Among 11 crystals of three elements, we look for one with a band gap within 0.2 eV of 5.5 eV. Calculations with PBE+D3(BJ) in CP2K are run for one candidate at a time.

Below, each candidate is listed with its mean atomic mass, which is known beforehand.

| candidate | structure | mean atomic mass (u) |
|---|---|---|
| Sr2TeSe | P4/mmm | 95.45 |
| Zn2Sb2Te5 | P-3m1 | 112.48 |
| In4Sb3As | P-43m | 112.44 |
| CdGeCl6 | R3 | 49.72 |
| AlCuO2 | R-3m | 30.63 |
| SrZn2Sb2 | P-3m1 | 92.38 |
| AlOF | Pmmn | 20.66 |
| Rb2ClF | Pma2 | 56.35 |
| Cd2TeSe | P-4m2 | 107.85 |
| Ba3SbN | Pm-3m | 109.55 |
| Ga2AsP | Cm | 61.34 |

For crystals of three elements, earlier results show that mean atomic mass and band gap mostly move in opposite directions: a higher mean atomic mass usually means a smaller band gap. The choice follows from this.

Our first choice is In4Sb3As, and its band gap is 0.0 eV. To bring the value up, we pick a crystal whose mean atomic mass is lower: AlOF, at 20.66 u. The result is 5.6 eV. The search is therefore complete after two runs, and this crystal is the answer.